### Finding the biaxial strain in the (001) plane that gives Ti2N (I4_1/amd) its wanted density

Calculations with GFN1-xTB in tblite tell us at which biaxial strain in the (001) plane the density of Ti2N (I4_1/amd) equals 4.93 g/cm³ within 0.01 g/cm³. Only the settings -3, -1.5, 0, +1.5 and +3 % are available for a run, and the search stays within them.

At 0 %, the first calculation yields 4.97 g/cm³. The current result is too high. Since stretching a crystal usually lowers its density, the next run moves to +3 %, which gives 4.89 g/cm³. A linear estimate gives about +1.5 %. Since +1.5 % is the nearest available setting, we run it and get 4.93 g/cm³. This lies within the tolerance, so the search stops after three runs.

The next table sums up the runs in the order in which the text describes them.

```
strain (%),density (g/cm³)
0,4.97
3,4.89
1.5,4.93
```